For Ru (hcp), I look for the uniaxial strain along x that brings the pressure to 9.2 GPa, with a tolerance of 1.0 GPa. Each run is an r2SCAN calculation in the unnamed code. I can only run the calculation at the following settings: -2.5, -1.29, +5.47 and +5.75 %.

The first run, at +5.47 %, gives −14.7 GPa. My result is too low at this point. Since stretching a crystal lowers the pressure in it, the next setting should be −1.29 %. It gives 4.5 GPa. A straight line through the last two runs reaches the target at about −2.94 %. The nearest setting available is −2.5 %, which gives 9.1 GPa. That meets the tolerance, and the search is complete.